The aim was to find which of 15 crystals of space group Cm had an estimated Vickers hardness of 4.7 GPa, within 0.1 GPa. The estimated Vickers hardness was calculated for one candidate at a time with PET-MAD-S 1.6 in UPET 0.3.1.

Values of volume per atom for all candidates were available from earlier calculations and are tabulated below.

| candidate | volume per atom (Å³) |
|---|---|
| Ga3In3Sb5As | 30.809 |
| Al4InSb2As3 | 26.543 |
| Al4Ga2Sb5As | 28.209 |
| Al3Ga3SbAs3P2 | 22.970 |
| Al7Ga2As6P3 | 22.061 |
| Ga5SbAs3P | 23.378 |
| In5Sb2As3 | 30.876 |
| In5SbAs3P | 29.019 |
| Si3Ge5Sn4 | 25.989 |
| Al4As3P | 22.307 |
| In3SbAsP | 29.426 |
| Si7Sn5 | 25.844 |
| Al5SbAs3P | 23.614 |
| Ga6Sb4AsP | 26.217 |
| Al8As5P3 | 22.002 |

The search drew on earlier results for crystals of space group Cm, in which a larger volume per atom mostly coincided with a lower estimated Vickers hardness. First, Al5SbAs3P was calculated. Its estimated Vickers hardness came out as 5.8 GPa. The result lay above the target. The next candidate, Al4InSb2As3, had a larger volume per atom (26.543 Å³) and gave 4.7 GPa. It matched 4.7 GPa within the tolerance, which identified it as the crystal looked for. The search took two runs.